To answer at which pressure the minimum direct gap of NbBr2Cl2 (Cm) reaches 0.831 eV within 0.007 eV, runs with PBE in CP2K are carried out. All calculations start from structures relaxed earlier with PBE+D3(BJ). Within this work, runs are possible at 0, 1.5, 3 and 6 GPa and at no other settings.

At 0 GPa, the first run yields 0.919 eV.

A value that is too high at an end of the range leaves just one direction to go. So the search moves to 3 GPa. This run gives 0.832 eV.

Since this result is close enough to the target of 0.831 eV, the search ends.